The goal is the biaxial strain in its plane at which ZrPtSe2S2 (single layer) has a band gap of 0.683 eV, to within 0.009 eV. Runs use PBEsol in Quantum ESPRESSO. Runs are restricted to 0, +0.8, +1.6 and +3.2 %, and no other settings can be requested.

The first run, at 0 %, gives 0.628 eV. Since the first run already sat at the end of the range and fell short of the target, only settings on one side are left. Next is +1.6 %: 0.730 eV.

A straight line through the last two runs reaches the target at about +0.86 %. The nearest available setting is +0.8 %, which gives 0.688 eV. The result lies within the tolerance, and the search ends after three runs.